Among 10 crystals of space group I-4, one with an elastic constant C33 of 347.86 GPa, within 9.00 GPa, was sought. Candidates were calculated one after another with PBEsol in Quantum ESPRESSO 7.5.

Each candidate's mean nearest-neighbour distance, as obtained in earlier calculations, is given in the following table.

```
candidate,mean nearest-neighbour distance (Å)
Hf2SiGeO8,1.79
HgAl2Se4,2.44
MgAl2GeN4,1.91
HfSnS4,2.40
AlCuHg2Se4,2.46
MgGa2GeN4,1.92
ScAl2InN4,1.96
MgIn2GeN4,1.97
LiAlGeO4,1.80
AlPS4,2.09
```

Among crystals of space group I-4, a larger mean nearest-neighbour distance had mostly gone with a lower elastic constant C33 in earlier results. The search used this as a guide, within crystals of space group I-4 only. The first calculation, for HgAl2Se4, returned 53.71 GPa. Below target, so the search moved to a smaller mean nearest-neighbour distance: Hf2SiGeO8 (1.79 Å) gave 351.33 GPa. The match was found here, after two runs.